Which of 12 crystals that contain iodine has an elastic constant C33 of 19.99 GPa, within 2.00 GPa? The elastic constant C33 is calculated with LDA in CP2K, one candidate at a time. From earlier calculations we know the volume per atom of each candidate. These values are collected below.

```
candidate  structure  volume per atom (Å³)
ZnI2        P4_2/nmc                  34.1
SbI3           P-31m                  39.1
CdPbI4          P3m1                  36.5
PTeI            P3m1                  28.4
NaInI4          P3m1                  33.4
La2GeI2         R-3m                  35.5
AgSbI4          P3m1                  32.6
AsTeI           P3m1                  30.5
LaSc2S4I      P4/mmm                  29.0
CuI2        P4_2/nmc                  30.6
ScI3           P-31m                  35.4
BiIO          P4/nmm                  23.8
```

Earlier results for crystals that contain iodine show that those with a larger volume per atom mostly have a lower elastic constant C33. This guides the choice.

For the first candidate, BiIO, the calculation gives 30.70 GPa.

This is too high, so the next candidate should have a larger volume per atom: LaSc2S4I, with 29.0 Å³. It gives 77.49 GPa.

The result for LaSc2S4I moved away from the target, against the rule of thumb, so the volume per atom is not all that counts. The search continues. To bring the value down, we pick a crystal whose volume per atom is larger: SbI3, at 39.1 Å³. The result is 19.78 GPa.

This crystal meets the target of 19.99 GPa within the tolerance, so it is the one we wanted.